Which share of Cd replaced by Hg gives Zn2Cd3Te5 (Imm2) a band gap of 0.287 eV, to within 0.050 eV? We find out by calculating with PW91 in GPAW. The geometry comes from another method: we relax each crystal structure with r2SCAN before computing anything else. We can only run calculations at 0, 33.3, 66.7 and 100 %, so those are the settings we have to work with.

Running first at 33.3 %, we get 0.435 eV. That lands above the target. To see which way to go, we run a second time at 0 % and get 0.771 eV. Wrong direction. We go to the other side, to 100 %, and get 0.000 eV. If we draw a straight line through the last two points, it reaches the target near 63 %. We run the closest available setting, 66.7 %, and get 0.166 eV. No setting does the job. The neighbours 33.3 % and 66.7 % bracket 0.287 eV, but both miss the tolerance. Of the two, 66.7 % gets nearest, with 0.166 eV. Interpolating linearly between them, we would hit 0.287 eV at about 52 %.